## Target density of Mg3Zn5S8 (Pm) reached through the biaxial strain in the (100) plane

At which biaxial strain in the (100) plane does the density of Mg3Zn5S8 (Pm) come to 3.46 g/cm³, within 0.01 g/cm³? This is determined with LDA in VASP 6.6.1. No settings other than -2, -1, 0, +1 and +2 % were considered in the runs.

A first run at 0 % gives 3.43 g/cm³.

So far the value is too low. -2 % is tried next, since stretching a crystal usually lowers its density. It gives 3.50 g/cm³.

A linear estimate from the last two runs places the target at about -0.9 %, so the nearest available setting, -1 %, is used. It gives 3.47 g/cm³.

This is within the tolerance, and the search is ended.

The complete sequence of runs is given in the table below.

| strain (%) | density (g/cm³) |
|---|---|
| 0 | 3.43 |
| -2 | 3.50 |
| -1 | 3.47 |